We ask at which strain along [001] under uniaxial stress the uniaxial stress of NiPdGe2 (Pmn2_1) reaches -0.645 GPa, within 0.080 GPa, and answer this with MACE-MPA-0 calculations in MACE. Calculations are available only at the following settings: -1, -0.5, +0.5 and +1 %.

The first run, at -1 %, gives -0.815 GPa.

The current value is too low, and the physics offers a clear guide here: more stretching needs more tensile stress. Following this, the search turns to -0.5 %, where the value is -0.421 GPa. The search ends without a suitable setting. The target, -0.645 GPa, falls between the results for -1 % and -0.5 %, two adjacent settings, and neither lies within the tolerance. The nearer result is that of -1 %, at -0.815 GPa. Interpolating linearly between them suggests the target would be reached near -0.78 %.